# Matching a target bulk modulus across crystals that contain zirconium

This search asks which of 9 crystals that contain zirconium has a bulk modulus of 156.36 GPa, within 8.00 GPa. We calculate the bulk modulus with MACE-MPA-0 in MACE, one candidate at a time. Each candidate already has a volume per atom from earlier calculations. The table collects these values.

```
candidate    structure  volume per atom (Å³)
Zr3Hf4TiO4          Cm                15.366
Y2ZrO5            Cmcm                16.105
ZrWO5               P1                14.991
ZrTiV2N4          P2/m                 9.725
ZrTiSe3S          Amm2                24.111
Zr3Ge4Sn         P-43m                29.506
ZrSi5N8           R-3m                 9.424
ZrHfNb2N4         P3m1                11.307
Zr4CoNi3Si4         Pm                15.058
```

For crystals that contain zirconium, earlier results link a larger volume per atom to a lower bulk modulus in most cases, and the choice of the next candidate follows this trend.

1. ZrSi5N8 comes first and gives a bulk modulus of 250.67 GPa.
2. Since the value is too high, we move to a larger volume per atom and calculate Y2ZrO5 (16.105 Å³), which yields 138.04 GPa.
3. From a straight line through the last two points, the target lies at a volume per atom near 15.018 Å³. The nearest remaining crystal, ZrWO5 at 14.991 Å³, returns 161.33 GPa.

This crystal reaches the target of 156.36 GPa within the tolerance, and the search stops.